### A search of crystals of space group C222 that contain sulfur for a specified bulk modulus

Which of 8 crystals of space group C222 that contain sulfur has a bulk modulus of 56.5 GPa, within 1.0 GPa? We calculated the bulk modulus with Stillinger-Weber in LAMMPS, one candidate at a time. The following table gives the mean nearest-neighbour distance of the candidates, taken from earlier calculations.

| candidate | mean nearest-neighbour distance (Å) |
|---|---|
| Zn5Te2SeS2 | 2.4677 |
| Hg6Te4SeS | 2.6844 |
| Hg5TeSe2S2 | 2.6073 |
| Zn3Te2S | 2.4737 |
| Cd6TeSeS4 | 2.5680 |
| Zn6Te4SeS | 2.5220 |
| Zn5TeSeS3 | 2.4098 |
| CdHg2S3 | 2.5307 |

Earlier results establish a tendency within crystals of space group C222 that contain sulfur: those with a larger mean nearest-neighbour distance mostly have a lower bulk modulus. The candidates were chosen with this in mind.

1. For Zn5Te2SeS2, the first candidate, the calculation yields 81.7 GPa.
2. To lower the result, we selected a crystal with a larger mean nearest-neighbour distance: Hg5TeSe2S2, at 2.6073 Å. Its calculation yields 55.3 GPa.
3. With the value below the target, the search moved to Cd6TeSeS4, a crystal with a smaller mean nearest-neighbour distance (2.5680 Å), which gives 56.2 GPa.

This agrees with the target of 56.5 GPa within the tolerance, so this crystal is the one sought, identified after three runs.